### Picking out a crystal of wanted heat capacity at 300 K from crystals of space group R-3m

Among 10 crystals of space group R-3m, we look for a heat capacity at 300 K of 16.29 J/(K·mol of atoms) within 0.30 J/(K·mol of atoms). Candidates are run one after another with PBEsol in Quantum ESPRESSO 7.5.

Earlier calculations give the mean nearest-neighbour distance of each candidate, listed below.

| candidate | mean nearest-neighbour distance (Å) |
|---|---|
| Ca2PI | 2.949 |
| Ca2PCl | 2.849 |
| Zr2CN | 2.304 |
| Y2MgB6 | 2.075 |
| Ca2PBr | 2.889 |
| Zr2NbB6 | 2.028 |
| Ca2AsI | 3.000 |
| ZrV2B6 | 1.945 |
| Y2HfB6 | 2.086 |
| AlCu | 2.576 |

Among crystals of space group R-3m, a larger mean nearest-neighbour distance has mostly gone with a higher heat capacity at 300 K in earlier results, and the search uses this as a guide.

A first run on Ca2PBr yields 24.11 J/(K·mol of atoms). With the result too high, we turn to Zr2NbB6, which has a smaller mean nearest-neighbour distance (2.028 Å). Result: 16.18 J/(K·mol of atoms). That matches the target of 16.29 J/(K·mol of atoms), and the search among crystals stops here.